### Setting biaxial strain in the (010) plane for a target mean nearest-neighbour distance in Zn3PbTe2Se2 (Cm)

Which biaxial strain in the (010) plane gives Zn3PbTe2Se2 (Cm) a mean nearest-neighbour distance of 2.5467 Å? The tolerance is 0.0020 Å. Runs with PBEsol in VASP settle this. Each run must use one of the settings -2.4, -1.2, 0, +1.2 and +2.4 %.

Starting at +1.2 % gives a value of 2.5637 Å. The value so far is too high. It is known that stretching a crystal usually moves its atoms apart. The next setting is chosen on the side this points to. That setting is 0 %. It gives 2.5562 Å.

A straight line through the two latest points reaches the target at roughly -1.5 %. The setting -1.2 % comes closest. The run there gives 2.5464 Å. This is close enough to the target. No further runs are needed.